The question is which share of In replaced by Sc brings the density of LaInO3 (Pnma) to 6.52 g/cm³, within 0.07 g/cm³. Calculations with PBEsol in VASP 6.6.1 answer it. The available settings are limited to 0, 25, 50, 75 and 100 %.

Run 1 at 100 % yields 5.88 g/cm³.

The first run used the setting at one end of the range, and its value came out too low. That leaves only the settings on one side, so 50 % is tried next. It gives 6.56 g/cm³. The result lies within tolerance. Total: two runs.